Which of 15 crystals that contain lanthanum has a band gap of 3.43 eV, within 0.10 eV? I calculated the band gap with HSE06@PBE in GPAW, one candidate at a time. For the structures I relied on a prior relaxation with PBEsol.

I already had the mean atomic mass for each candidate, as given below.

```
candidate,structure,mean atomic mass (u)
LaSeF,P6_3/mmc,79.0
La2YNbO7,Ama2,52.0
La3NbO7,Cmcm,56.5
LaLuY2O6,Pm,58.8
CaLa2ZrO6,P2_1/c,50.5
La2Pt2O7,Fd-3m,70.9
La2MgS4,spinel,61.5
LaAl2BiO6,R32,49.8
La3SiI5,P-1,119.9
LaLuMgSe4,I4mm,93.4
KLaSn2O6,I-42m,51.1
Ba2LaNbO6,Fm-3m,60.2
KLa2TaO6,P2_1/c,59.4
La2MoO6,P-31m,52.2
LaH2F,P6/mmm,40.0
```

For crystals that contain lanthanum, earlier results indicate that a higher mean atomic mass mostly goes with a smaller value of band gap, and I chose the candidates with this in mind.

For the first candidate, CaLa2ZrO6, the band gap is 5.20 eV. Too high, so I looked for a higher mean atomic mass and took La2Pt2O7 (70.9 u). The result is 2.46 eV. The linear estimate from the last two results is a mean atomic mass of about 63.7 u. Among the remaining crystals, La2MgS4 with 61.5 u is nearest, and its result is 2.60 eV. The result lies below the target, so the next candidate was KLaSn2O6, with a lower mean atomic mass of 51.1 u. Its result is 3.37 eV. This crystal is the one I was looking for.